Looking through crystals that contain gold for the right density

The question was which of these 15 crystals that contain gold reaches a density of 6.520 g/cm³, give or take 0.400 g/cm³. I worked through them one by one with PET-OMAD-S in UPET. Here are the candidates with their mean atomic mass, which I had beforehand:

```
candidate,mean atomic mass (u)
ScAuTeS (Pmm2),100.4
Nb7Au (Im-3m),105.9
Au2BrCl (Amm2),127.3
LaAl3Au (I4mm),83.4
Ag5AuSn2 (Pmm2),121.7
Cu2AuPdSn2 (Cmcm),111.3
Au2SnBi (P-6m2),180.4
LiCuAu2Se2 (P-6m2),103.7
K2AuSb (Cmcm),99.2
AuSn2Sb2 (Pban),135.6
Ca2AuN (Cmcm),72.8
LiAu2Sb2 (I4/mmm),128.9
AlAu3 (Cu3Au type),154.5
AuPt (CsCl type),196.0
AuSn2Pb2 (Ccc2),169.8
```

From what we already know about crystals that contain gold, a higher density usually comes with a higher mean atomic mass. That guided the next pick.

First up was AuSn2Sb2, at 8.906 g/cm³.

Too high. Next I took Cu2AuPdSn2, whose mean atomic mass is lower (111.3 u), and got 10.905 g/cm³.

With Cu2AuPdSn2 I ended up further from the target, which the rule of thumb didn't predict. Other factors besides mean atomic mass must matter. I kept going. Since the value is above the target, a crystal with a lower mean atomic mass comes next. Ca2AuN, whose mean atomic mass is 72.8 u, yields 6.330 g/cm³.

So this is the crystal I was looking for, and I stopped after three runs.